**Finding the right thickness of a film with (10-10) faces for a chosen mean nearest-neighbour distance in Ti (hcp)**

The goal is a mean nearest-neighbour distance of 2.721 Å for Ti (hcp), give or take 0.005 Å. The question is what thickness of a film with (10-10) faces gets there. We use CHGNet 0.3.0 calculations in the chgnet package to find out. Runs were possible at a fixed set of settings only. These were 5, 10.1, 15.1 and 20.1 Å.

We start at 20.1 Å. The result is 2.801 Å. The first run sat at one end of the range of settings, and its value was too high. That leaves only settings on one side. The next run uses 10.1 Å. It gives 2.720 Å. This is close enough to the target of 2.721 Å. The search stops after two runs.